# Finding a target Debye temperature among crystals that contain hafnium

Which of these 9 crystals that contain hafnium reaches a Debye temperature of 201.40 K within 9.00 K? Running them in turn with CHGNet 0.3.0 in the chgnet package.

Mean atomic mass for all candidates, known beforehand:

| candidate | mean atomic mass (u) |
|---|---|
| HfCo2 (cubic Laves) | 98.79 |
| HfGeO4 (Pmn2_1) | 52.52 |
| Hf4C3N (Pm-3m) | 95.50 |
| Sr2HfMnO6 (P4/mmm) | 50.47 |
| Hf3WO8 (P1) | 70.61 |
| HfSnO4 (Cmmm) | 60.20 |
| HfPbO3 (cubic perovskite) | 86.74 |
| Hf2FeNiO6 (R3) | 56.75 |
| HfCd2 (cubic Laves) | 134.44 |

We pick using a trend seen before in crystals that contain hafnium. Those with a higher mean atomic mass mostly have a lower Debye temperature. The trend is not assumed beyond crystals that contain hafnium. Started with Hf3WO8. Got 339.41 K. Too high. Next comes HfCo2, whose mean atomic mass is higher at 98.79 u. Its result is 235.54 K. Over target, so higher mean atomic mass next. Candidate HfCd2, mean atomic mass 134.44 u. Result: 202.74 K. This crystal is the one we wanted. Search done after three runs.